We search 14 crystals of space group C2/m for one with a formation energy of −0.282 eV/atom (to within 0.070 eV/atom), calculating candidates one by one with PBEsol in VASP. The table below gives the known mean atomic mass of every candidate.

```
candidate,mean atomic mass (u)
TaSb2,141.5
WMo3,117.9
Cu5Pt,85.5
Ag2Pt3,160.2
Y2Si2Se7,71.5
LaSc6AlN8,34.2
ZrTi7N8,33.6
Co2PtIr,126.3
Al6Ag,38.5
Sc3AlN4,27.2
CrMo5N6,51.3
ZnCu6,63.8
Ti2Nb3N5,44.4
Sc2AlInN4,36.0
```

In earlier results for crystals of space group C2/m, candidates with a higher mean atomic mass were mostly those with a higher formation energy. This informs which one we try next.

We start with LaSc6AlN8, which gives −1.755 eV/atom.

Since the value falls short, we try Co2PtIr, whose mean atomic mass is higher at 126.3 u. It gives 0.038 eV/atom.

By a linear estimate the target lies at a mean atomic mass of about 109.9 u. WMo3 (117.9 u) is the nearest candidate left and gives −0.006 eV/atom.

Fitting a straight line to the last two results gives a mean atomic mass near 65.2 u. Running ZnCu6, at 63.8 u, yields −0.032 eV/atom.

The value is above the target. The next candidate should have a lower mean atomic mass. CrMo5N6 has 51.3 u, and it gives −0.626 eV/atom.

The search closes here with no crystal found. Based on the results and the search rule, the wanted crystal should have a mean atomic mass between 51.3 u and 63.8 u. No remaining candidate lies there, and the nearest value came from ZnCu6, with −0.032 eV/atom.